Target: maximum gap near the Fermi level of Zn2GaCuS4 (I-42m) equal to 1.028 eV ± 0.040 eV, varying the share of S replaced by Br. Method: LDA, run in CP2K. The set of permitted settings is restricted to 0, 6.25, 12.5 and 25 %.

The first run, at 25 %, gives 0.421 eV. An extreme setting was used first and gave a value below the target. The search is thus confined to the settings on the opposite side, of which 6.25 % is taken next. It yields 1.021 eV. The tolerance is met, and no further runs are needed. The search took two runs.